### Finding a crystal with a chosen effective electron mass among crystals of three elements

Using PBE in VASP 6.6.1, we calculate the effective electron mass of 14 crystals of three elements, one at a time, until we find one at 1.37 mₑ within 0.04 mₑ. The table below gives the band gap for each candidate, taken from earlier calculations.

```
candidate  structure  band gap (eV)
ScAlP2          P3m1           1.65
Zr2GeO6        P-3m1           2.03
WP2O8           Pnnm           1.74
Hf2Sn3O10       R-3m           1.06
WSO6             R-3           1.91
LiGaTe2        I-42d           1.59
MgGa2N2         R-3m           1.40
ZnSeO4          P2/c           0.41
TaBi3O7          P-1           2.51
Na5LiF6        P-3m1           6.25
Sc5Al3N8        P2/m           0.48
Cs4RbF5         C2/m           5.29
Y2SeO2         P-3m1           2.15
Y3C2I          P-3m1           0.34
```

Earlier results for crystals of three elements show that those with a larger band gap mostly have a larger effective electron mass as well. We use this to guide the choice among the candidates.

1. We begin with Zr2GeO6, which gives 1.10 mₑ.
2. The result is below the target. We therefore move to a larger band gap and try TaBi3O7 (2.51 eV), which gives 1.36 mₑ.

So this crystal is the one we were searching for, and we can stop here.